The question here is which of 10 crystals of two elements has a longitudinal speed of sound of 2.7 km/s, within 0.2 km/s. The longitudinal speed of sound is calculated for one candidate at a time with PBEsol in GPAW.

Each candidate's mean atomic mass is already known and serves as a guide. The values are listed below.

\begin{tabular}{lrr}
\hline
candidate & structure & mean atomic mass (u) \\
\hline
Si3Ge5 & P-43m & 55.93 \\
YSe & zinc blende & 83.94 \\
Fe3Sn & Cu3Au type & 71.56 \\
Mg3Bi & Cu3Au type & 70.47 \\
ZrO2 & fluorite & 41.07 \\
FeRu & CsCl type & 78.46 \\
CoF2 & rutile & 32.31 \\
Ti3Cu & Pm-3n & 51.79 \\
BaB6 & Pm-3m & 28.88 \\
HgTe & NiAs type & 164.09 \\
\hline
\end{tabular}

For crystals of two elements, a higher mean atomic mass has mostly been found together with a lower longitudinal speed of sound in earlier results. The search uses this to decide which candidate to calculate next. Beginning with CoF2, the workflow obtains a longitudinal speed of sound of 5.6 km/s. With the last result too high, YSe is chosen next for its higher mean atomic mass of 83.94 u. Its calculation gives 3.8 km/s. Since the result lies above the target, a crystal with a higher mean atomic mass is taken next: HgTe, at 164.09 u, which gives 2.7 km/s. The result matches the target of 2.7 km/s within the tolerance, so the search stops with this crystal.